# Solution: the biaxial strain in the (001) plane needed for a given in-plane stress of BaSr3Pb4 (Cm)

At which biaxial strain in the (001) plane does the in-plane stress of BaSr3Pb4 (Cm) reach −0.3 GPa, within 0.1 GPa? Calculations with PET-MAD-S 1.6 in UPET answer this. Only the settings -1, -0.5, +0.5 and +1 % are available for the runs, so the answer has to be one of these.

At +0.5 %, the first calculation gives 0.3 GPa. It is known that more stretching needs more tensile stress. Since the value so far is too high, this points the search toward −1 %, and that setting gives −0.6 GPa. The linear estimate from the last two runs is about −0.50 %. The closest setting we can use is −0.5 %, and there the result is −0.3 GPa. This meets the target of −0.3 GPa within the tolerance, and the search ends.